For NbN (NiAs type), we looked for the thickness of a film with (11-20) faces at which the mean nearest-neighbour distance was 2.039 Å, give or take 0.004 Å. We ran PBE in the unnamed plane-wave code at one setting after another. We could only run calculations at 4.5, 6, 7.5 and 9 Å, so we limited the search to these settings.

At 6 Å, the first calculation gave 2.076 Å.

Too high. One run did not tell us the direction, so we made a second one at 4.5 Å and got 2.036 Å. That was close enough, and the search ended here.